Picking one of the crystals of three elements by its Young's modulus

Using LDA in VASP, we calculate the Young's modulus of 9 crystals of three elements, one at a time, until we find one at 117.99 GPa within 9.00 GPa.

Earlier calculations provide the mean nearest-neighbour distance of every candidate, as listed here.

| candidate | structure | mean nearest-neighbour distance (Å) |
|---|---|---|
| Al3Sb2As | Imm2 | 2.52 |
| NaInO2 | R-3m | 2.24 |
| BaTaO3 | cubic perovskite | 2.19 |
| MgCdGe | half-Heusler | 2.73 |
| Si2Ge3Sn | I-4m2 | 2.44 |
| TiWO4 | I-4m2 | 1.94 |
| Na2MgZn | P6_3/mmc | 2.92 |
| NaYSe2 | R-3m | 2.85 |
| Cd4Te3S | Pmm2 | 2.65 |

We can use what earlier results tell us about crystals of three elements. In these, the ones with a larger mean nearest-neighbour distance mostly have a lower Young's modulus, and this steers the search.

The search opens with NaInO2, whose calculated Young's modulus is 160.93 GPa. The value lies above the target, so we turn to Si2Ge3Sn, whose mean nearest-neighbour distance of 2.44 Å is larger. It comes out at 116.20 GPa. This is the crystal that meets the target, found after two runs.